### Target density of FeSn (P6/mmm): search over biaxial strain in the (0001) plane

Sought: the biaxial strain in the (0001) plane that gives FeSn (P6/mmm) a density of 7.90 g/cm³, within 0.02 g/cm³. All runs were made with PBE in GPAW 26.7.0. No settings other than -1.2, 0, +1.2 and +2.4 % were considered in the calculations.

First, a run at 0 % is performed, giving 8.05 g/cm³. The next run used +2.4 %, which gave 7.75 g/cm³. This setting was chosen on the side indicated by physics, since stretching a crystal usually lowers its density and the preceding value was too high. The target is estimated at about +1.2 % by a straight line through the two latest runs. The nearest setting that can be used is +1.2 %, and it gives 7.90 g/cm³. This value lies within the tolerance, so the search was concluded after three runs.